**Mean nearest-neighbour distance of Ta5NbN6 (Cm) as a function of biaxial strain in the (010) plane**

At which biaxial strain in the (010) plane does the mean nearest-neighbour distance of Ta5NbN6 (Cm) reach 2.095 Å, within 0.001 Å? PBE calculations in CP2K 2026.2 are used to find out. The accessible settings are limited to -0.5, 0, +0.5 and +1 %.

We start at 0 % and obtain 2.083 Å.

The current value is too low. It is known that stretching a crystal usually moves its atoms apart. Accordingly, +1 % comes next and yields 2.095 Å.

That matches the target of 2.095 Å within the tolerance, and the search stops here.